### Screening crystals that contain lead for a target formation energy

Of 11 crystals that contain lead, which reaches a formation energy of -1.79 eV/atom (tolerance 0.08 eV/atom)? Each candidate is calculated in turn with MACE-MPA-0 in MACE.

Mean nearest-neighbour distance of each candidate, from earlier calculations:

| candidate | structure | mean nearest-neighbour distance (Å) |
|---|---|---|
| K8TiPbO8 | P1 | 2.293 |
| ZrRu2PbO6 | P4/mmm | 2.110 |
| CaSn2PbO6 | Pmm2 | 2.133 |
| SrZr2PbO6 | Cm | 2.143 |
| TiSnPb2O6 | R3m | 2.089 |
| CsSnPbCl5 | Fmmm | 2.831 |
| Ag2GePbTe4 | Ama2 | 2.738 |
| Li4Au2SnPb | R3m | 2.813 |
| Ge4SnPb3 | P-43m | 2.708 |
| Nb3SnPb2O9 | P4/mmm | 2.207 |
| Ti12TlSnPb2 | P-6m2 | 2.911 |

Guide for the search: in crystals that contain lead, earlier results pair a larger mean nearest-neighbour distance mostly with a higher formation energy.

Starting with Ti12TlSnPb2, the formation energy comes out as -0.11 eV/atom. Since the value is above the target, K8TiPbO8 follows, with its smaller mean nearest-neighbour distance of 2.293 Å. It gives -1.80 eV/atom. This crystal meets the target within tolerance, found after two runs. End of search.